# Density of Cu (fcc) as a function of pressure, and where it meets the target

At what pressure does the density of Cu (fcc) come to 8.70 g/cm³, within 0.02 g/cm³? The runs below, done with PBE in the unnamed code, answer this. I should say that runs are possible at -2, -1, 0, 0.9, 2.1, 4.5, 9, 15, 22.5 and 30 GPa and at nothing in between.

The first setting tried was 0 GPa, and it gave 8.83 g/cm³.
Up to now the value is too high. It is known that pressure raises the density. Following that, the search moves on to -2 GPa, where the result is 8.70 g/cm³.
That meets the target within the tolerance, so there was no need to go further. In all, the search used two runs.